Finding the strain along [0001] under uniaxial stress at which Cd (hcp) reaches a target volume per atom

For Cd (hcp), we look for the strain along [0001] under uniaxial stress that brings the volume per atom to 21.93 Å³, within 0.03 Å³. The runs are done with r2SCAN in the unnamed code. Runs can only be done at -0.8, 0, +0.8 and +1.6 %. Nothing in between is available.

Starting at +1.6 %, the calculation returns 22.31 Å³.

So far the result is too high. It is known that stretching a crystal usually gives it more volume. This points to +0.8 % as the next setting, and it gives 22.16 Å³.

The linear estimate from the last two runs puts the target near -0.43 %. We run at -0.8 %, the closest setting, and obtain 21.86 Å³.

Between -0.8 % and +0.8 % the value crosses the target, so 0 % is tried next, giving 22.02 Å³.

The target lies between the results for -0.8 % and 0 %, two neighbouring settings, but neither result is within the tolerance. The closest is -0.8 %, with 21.86 Å³. A straight line between the two results reaches 21.93 Å³ at about -0.45 %.